# Determination of the biaxial strain in the (001) plane at which WO3 (ReO3 type) attains a target maximum zone-centre phonon frequency without LO shift

The question addressed was at which biaxial strain in the (001) plane the maximum zone-centre phonon frequency without LO shift of WO3 (ReO3 type) attains 602.48 cm⁻¹, within 2.00 cm⁻¹. It was answered by PBEsol calculations performed with GPAW. No runs can be carried out except at -1, -0.5, 0, +0.5 and +1 %.

The starting point was 0 %, for which 563.03 cm⁻¹ was found. The first value lies below the target. To establish which way to proceed, a second run was carried out at +1 %. The result was 559.07 cm⁻¹.

Since the change moved the result away from the target, the setting was taken to the other side, to -0.5 %. It yielded 581.34 cm⁻¹. The direction of the last step was correct, but a larger change was required. At -1 %, 601.55 cm⁻¹ was obtained. This lies within the tolerance, and the search is ended.